**Tuning the mean nearest-neighbour distance of MgSnTeS (P4/mmm) through the pressure**

To find the pressure at which MgSnTeS (P4/mmm) attains a mean nearest-neighbour distance of 2.914 Å, within 0.002 Å, we performed a series of PET-OMat-S calculations with UPET 0.3.1. Since runs are possible only at 0, 0.5, 1, 1.5 and 2 GPa, the answer is restricted to these values.

The first calculation, at 2 GPa, gives 2.886 Å.

It is known that pressure usually brings the atoms closer together. As the current result was too low, this pointed to 1.5 GPa as the next setting, and the run there gave 2.894 Å.

The last step moved the value in the right direction but not far enough, so we continued to 1 GPa, which gives 2.902 Å.

Although the change went the right way, it was too small, and the next calculation was therefore made further on, at 0.5 GPa. It yields 2.911 Å.

Because the value moved towards the target but fell short, we went on to 0 GPa, where the calculation yields 2.919 Å.

The search ended without a suitable setting. The results for the neighbouring settings 0 GPa and 0.5 GPa bracket the target of 2.914 Å, but neither lies within the tolerance. The closer of the two is 0.5 GPa, at 2.911 Å, and linear interpolation between them places the target at about 0.31 GPa.